# Screening crystals that contain silicon by their mean nearest-neighbour distance

The goal is a mean nearest-neighbour distance of 2.41 Å, within 0.03 Å, found among 13 crystals that contain silicon. The mean nearest-neighbour distance of each candidate is calculated in turn with PBE in SIESTA 5.4.2.

The table below gives the mean atomic mass of each candidate, which is known beforehand.

```
candidate            mean atomic mass (u)
Mo3Si5Ge (Cm)                          56
LaFe2Si2 (I4/mmm)                      61
Ni4PdPt3Si8 (Pm)                       72
Co4PdSi10 (I4/mmm)                     42
MgCu2SiSe4 (Pmn2_1)                    62
Ni3RuSi4 (Pm)                          49
PdIrSi2 (Pmm2)                         89
CdCu2SiSe4 (Pmn2_1)                    73
Ni4Pt3RuSi8 (Pm)                       72
ZrHfTi2Si4 (Pm)                        60
Mg2SiSnO6 (R3)                         29
SiC (Pm)                               20
SiGe3Pb2 (P3m1)                       110
```

Earlier results for crystals that contain silicon show that those with a higher mean atomic mass mostly have a larger mean nearest-neighbour distance. We use this to choose the next candidate.

1. Candidate one is SiGe3Pb2, which gives 2.65 Å.
2. The last result sits above the target. Next comes PdIrSi2, with its lower mean atomic mass of 89 u, and it gives 2.48 Å.
3. By a linear estimate, the target needs a mean atomic mass of about 80 u. Among the remaining crystals, CdCu2SiSe4 is closest at 73 u. Its result is 2.41 Å.

This is the one. No further candidates are needed.